The search is for a crystal among 14 crystals of space group P2/m whose formation energy is -0.4492 eV/atom within 0.0800 eV/atom. Calculations with PBEsol in VASP are done for one candidate at a time.

Values of mean atomic mass are known in advance for all candidates and are shown below.

```
candidate,mean atomic mass (u)
Hf3Ti5N8,55.43
Ti3WO8,37.95
AgAu2Pt,174.22
AuBiSe4,120.31
In2NiAu,121.33
Sc3AlN4,27.23
SrCaZn4Bi4,122.51
ZrNb2Mo3C6,53.08
MnGaSe2I,81.90
Fe2CoNi,57.33
Sn4TeSeS2,93.19
Nb7MoN8,53.65
AlW7,164.23
MnFe5,55.69
```

For crystals of space group P2/m, earlier results show that a higher mean atomic mass mostly goes with a higher formation energy. This was used to guide the choice.

1. A first calculation for Hf3Ti5N8 yields -1.9401 eV/atom.
2. The value is too low. A candidate with a higher mean atomic mass, SrCaZn4Bi4 at 122.51 u, was calculated next and yields -0.2833 eV/atom.
3. The linear estimate based on the last two points gives a mean atomic mass of about 115.79 u. Among the candidates not yet calculated, AuBiSe4 is closest at 120.31 u. It gives -0.1371 eV/atom.
4. The result for AuBiSe4 moved away from the target, against the rule of thumb, so mean atomic mass is evidently not all that matters. The search is continued. To bring the result down, Sn4TeSeS2 was tried, having a lower mean atomic mass of 93.19 u. It gives -0.3956 eV/atom.

The result lies within tolerance, so this is the crystal being searched for.